# Search over pressure for a target lattice parameter c of MoB (Cmcm)

At which pressure does the lattice parameter c of MoB (Cmcm) come to 3.039 Å, within 0.002 Å? I used PET-OMAD-S calculations in UPET to find out. Calculations are possible at 0, 2.5, 5 and 10 GPa only, and at no other setting.

I started at 2.5 GPa, which gives 3.063 Å. The current value is too high. From physics, pressure usually shortens the lattice parameters. The next setting is therefore 5 GPa, and there the value is 3.055 Å. The linear estimate from the last two runs is about 10.0 GPa. I used 10 GPa, the nearest setting available, and it gives 3.039 Å. With this result the search is finished, after three runs in total.